# Tuning the minimum direct gap of Ga2AsP (P-4m2) by biaxial strain in the (001) plane

We looked for the biaxial strain in the (001) plane at which Ga2AsP (P-4m2) has a minimum direct gap of 1.063 eV, to within 0.009 eV, using PBEsol in Quantum ESPRESSO. Only the settings -3, -2, -1 and 0 % were available for the runs.

The search began at 0 %. The result was 1.039 eV. After the first run at the end of the range gave too low a value, the only settings left were on one side of it. We ran -2 % next. The result was 1.126 eV.

A linear estimate from the last two runs gave about -0.6 %. At -1 %, the nearest available setting, the result was 1.085 eV. No setting met the target. -1 % and 0 % are neighbours among the available settings and their results bracket 1.063 eV, but neither was within the tolerance. The closest was -1 %, with 1.085 eV. A straight line between the two results reaches the target at about -0.5 %.

Below, the runs described so far are listed in the order they were carried out.

```
strain (%),minimum direct gap (eV)
0,1.039
-2,1.126
-1,1.085
```